Screening crystals of 5 elements by band gap

Task: find, among 8 crystals of 5 elements, a crystal whose band gap is 3.099 eV (tolerance 0.100 eV). Method: B3LYP, program: VASP, one candidate per run. The geometries come from an earlier relaxation with LDA.

For each candidate, the mean atomic mass is already available:

```
candidate            mean atomic mass (u)
BaSrHfTiO6 (Pmm2)                      55
ZrHfTeSO2 (P2_1)                       77
HfSiGeSnO8 (P-1)                       44
MgSc2ZnAl2O8 (Imm2)                    26
ScAlGaInO6 (R3)                        35
ScAlGa2In2N6 (P1)                      44
BaSrCuBrO2 (R3m)                       67
Cd2Hg2Te2SeS (Pmm2)                   124
```

For crystals of 5 elements, earlier results indicate that the band gap is mostly smaller where the mean atomic mass is higher. The choice of candidates follows this trend.

1. For ScAlGaInO6, the first candidate, the calculated band gap is 5.500 eV.
2. The last result is too high, so the next candidate has a higher mean atomic mass: ZrHfTeSO2, with 77 u. It gives 3.041 eV.

The tolerance is met, and the search ends with this crystal.